Tuning the lattice parameter a of CoNiAs2 (Pmma) by share of As replaced by P

The question is at which share of As replaced by P the lattice parameter a of CoNiAs2 (Pmma) reaches 5.0434 Å, within 0.0090 Å. I answer it with PET-OMat-S calculations in UPET. Runs are available only at 0, 25, 50, 75 and 100 %.

The first run, at 25 %, gives 5.0178 Å. That is too low, and one run does not tell me which direction to go, so I tried 75 % next. It gives 4.9251 Å. A linear estimate from the last two points puts the target near 11 %. I ran the closest setting, 0 %, and got 5.0456 Å. That is within tolerance, so I stopped there.